In this exercise we ask at which biaxial strain in the (111) plane the strain normal to the plane of SrH2 (fluorite) reaches 1.40 %, within 0.10 %. We answer the question with PBEsol calculations in VASP 6.6.1. Keep in mind that runs are available only at -2.4, -1.2, +1.2 and +2.4 %, so the answer has to be one of these values.

At -1.2 %, where we start, the calculation gives 0.70 %. Since the value is too low and a crystal that is stretched in a plane usually gets thinner across it, there is no need to test settings on the other side. The next run, at -2.4 %, produces 1.42 %. The result is within the accepted tolerance, so we can stop. An interpolation between the runs places the exact value of 1.40 % at about -2.37 %.